The task is to find the strain along the line at right angles to a shortest lattice vector under uniaxial stress at which BiSbTe3 (single layer) has an electron affinity of 4.479 eV, within 0.008 eV. The runs use PBEsol in GPAW. The calculations can be done at -1.5, -0.75, 0, +0.75 and +1.5 % and at no other setting.

The first run is at 0 %. It gives 4.382 eV. A second run is needed to find the direction, since the value is too low. At -1.5 % it gives 4.314 eV. A straight line through the last two runs reaches the target at about +2.14 %. The nearest available setting is +1.5 %. It gives 4.484 eV. That meets the tolerance, and the search stops after three runs.